The aim was to find which of 9 crystals of space group R3m had a band gap of 4.455 eV, within 0.100 eV. The band gap was calculated for one candidate at a time with r2SCAN+D4 in VASP.

Values of formation energy for all candidates were available from earlier calculations and are tabulated below.

\begin{tabular}{lr}
\hline
candidate & formation energy (eV/atom) \\
\hline
BiSbS3 & -0.38 \\
AlGa4Sb3N2 & 0.05 \\
B12AsP & -0.27 \\
Be4CdSe2S3 & -0.98 \\
BiSbTe2S & -0.21 \\
InBiTe3 & -0.32 \\
ZnCdSeS & -0.84 \\
NaHO & -1.44 \\
Mg4CdSe2S3 & -1.44 \\
\hline
\end{tabular}

For crystals of space group R3m, earlier results indicated that the band gap was mostly smaller when the formation energy was higher. Candidates were picked on that basis.

The first candidate was InBiTe3, with a calculated band gap of 0.370 eV. Too low. A lower formation energy was sought, and NaHO, at -1.44 eV/atom, gave 4.425 eV. This was the crystal sought, and the search for 4.455 eV ended after two runs.